A search through crystals of space group Pmmn for a specific band gap

We have 8 crystals of space group Pmmn and want the one whose band gap is 1.174 eV, give or take 0.040 eV. Each candidate is calculated separately with HSE06@PBE in GPAW 26.7.0. Before these calculations, the structures had been relaxed with a different method, rev-vdW-DF2.

Here are the candidates with their mean atomic mass, which is known beforehand.

| candidate | mean atomic mass (u) |
|---|---|
| Sn2PbO3 | 82.1 |
| GaSBr | 60.6 |
| WMoSe4 | 99.3 |
| WMoTe4 | 131.7 |
| Sb2O3 | 58.3 |
| InBN2 | 38.4 |
| AlBN2 | 16.5 |
| MoTeSe | 100.8 |

Among crystals of space group Pmmn, a higher mean atomic mass has mostly gone together with a smaller band gap in earlier results, and we can use that to pick candidates. First up is GaSBr, with a band gap of 2.221 eV. To bring the value down, the next candidate needs a higher mean atomic mass. That is WMoSe4, with 99.3 u, which gives 1.344 eV. The linear estimate through the last two runs is a mean atomic mass near 106.8 u. The best match left is MoTeSe, with 100.8 u, giving 1.163 eV. So this crystal is the one, found after three runs.